**Finding the biaxial strain in the (001) plane that gives Pb2TeSe (P4/mmm) the wanted mean nearest-neighbour distance**

To find out which biaxial strain in the (001) plane brought the mean nearest-neighbour distance of Pb2TeSe (P4/mmm) to 3.0951 Å (within 0.0005 Å), I did a series of calculations in GPAW 26.7.0 with LDA. I was limited to runs at 0, +1, +2 and +3 %, so no intermediate settings were tried.

At +2 %, the first result was 3.0992 Å. Too high, and one point was not enough to know the direction. A second run at +1 % gave 3.1031 Å. The last two runs, joined by a straight line, pointed to about +3.1 %. The closest setting I could use was +3 %, and it gave 3.0951 Å. Since that was close enough to 3.0951 Å, no further runs were needed.